Calculations with MACE-MPA-0 in MACE 0.3.16 determine the biaxial strain in the (001) plane that brings the mean nearest-neighbour distance of LiC (Immm) to 1.724 Å within 0.001 Å. Only the settings -2, -1, 0, +1 and +2 % are available for runs.

The first run, at 0 %, gives 1.709 Å. The result is too low, and stretching a crystal usually moves its atoms apart. The search therefore continues with +2 %, giving 1.724 Å. The search is complete after two runs, as this result lies within tolerance.